CsK3Br4 (Im-3m) and share of Br replaced by Se: a step-by-step search for a wanted maximum gap near the Fermi level

This search asks which share of Br replaced by Se gives CsK3Br4 (Im-3m) a maximum gap near the Fermi level of 2.730 eV, with a tolerance of 0.020 eV. The answer comes from a series of calculations with WC in PySCF 2.15.1. Before these calculations, the crystal structures had already been relaxed with a different method, PBE. Only 0, 6.25, 12.5 and 25 % are available as settings for the runs, and any answer must be chosen from among them.

A first run at 0 % gives us 3.664 eV. Since the first run sat at the edge of the available settings and its value was too high, all remaining candidates lie on one side. Of these, 6.25 % comes next, and it gives 2.718 eV. The run at 6.25 % gives 2.718 eV, which meets the target, and the search ends here after two runs. Interpolating between the calculated points, we estimate that the value would be exactly 2.730 eV at roughly 6.17 %.